Search among crystals that contain scandium for a target Debye temperature

The aim of this search is a Debye temperature of 669 K within 20 K among 14 crystals that contain scandium. The Debye temperature of each candidate was calculated individually with PBEsol in the unnamed code. The following table lists the mean atomic mass of each candidate, which was known before the search.

```
candidate,structure,mean atomic mass (u)
ScAl2,cubic Laves,33.0
LaSc2S4Cl,P4/mmm,49.1
ScGa2N3,Imm2,37.7
YSc4N5,R-3m,33.9
Sc3In2N5,Immm,43.5
ScAuO2,R-3m,68.5
Sr2ScNbO6,Fm-3m,40.9
LiScCo4Se8,F-43m,65.7
ScAg,CsCl type,76.4
Sc3Ga2InN6,Cm,39.4
ScNbPb2O6,Amm2,64.8
ScI3O9,P6_3,43.8
ScAl2InO6,R3,31.0
Y2ScInN4,Cm,49.2
```

Earlier results for crystals that contain scandium show that those with a higher mean atomic mass mostly have a lower Debye temperature. I used this to guide the choice of the next candidate.

For the first candidate, Y2ScInN4, the calculation gives 572 K. The value is below the target. Moving to a lower mean atomic mass, I calculated Sr2ScNbO6, whose mean atomic mass is 40.9 u, and found 607 K. Since the result falls short of the target, the next candidate has a lower mean atomic mass. I took ScGa2N3 (37.7 u) and obtained 508 K. The result for ScGa2N3 moved away from the target, contrary to the rule of thumb, so the mean atomic mass is clearly not the only factor. I continued the search from here. Since the result falls short of the target, the next candidate has a lower mean atomic mass. I took ScAl2 (33.0 u) and obtained 618 K. To raise the result, I turned to ScAl2InO6, which has a lower mean atomic mass of 31.0 u. Its result is 682 K. That is within the tolerance of the target, and I stopped the search at this crystal.